## Strain along [11-20] under uniaxial stress required for a target band gap in LaCuO2 (R-3m)

The question is which strain along [11-20] under uniaxial stress brings the band gap of LaCuO2 (R-3m) to 2.838 eV, within 0.006 eV. Calculations with MS1 in VASP answer it. Runs are available only at 0, +1, +2 and +3 %.

At +1 % the result is 2.804 eV. This is below the target. To find which way to go, a second run follows at 0 %. It gives 2.841 eV. This meets the target of 2.838 eV within tolerance, so no further runs are needed.